**Finding the strain along [100] under uniaxial stress that gives TiSi2O6 (C222) its desired volume per atom**

At which strain along [100] under uniaxial stress does the volume per atom of TiSi2O6 (C222) reach 15.745 Å³, within 0.010 Å³? Calculations with PET-OMat-S+D3(BJ) in UPET are used to answer this question. Calculations are available only at the following settings: -2, -1, 0, +1 and +2 %.

Starting at 0 % gives a value of 15.802 Å³. It is well established that stretching a crystal usually gives it more volume. As the current result was too high, the setting -2 % was the sensible next choice, and it returned 15.700 Å³. The two latest results, joined by a straight line, suggest about -1.1 %. At -1 %, the closest available value, the calculation gives 15.749 Å³. That is close enough to the target of 15.745 Å³, so the search stops after three runs.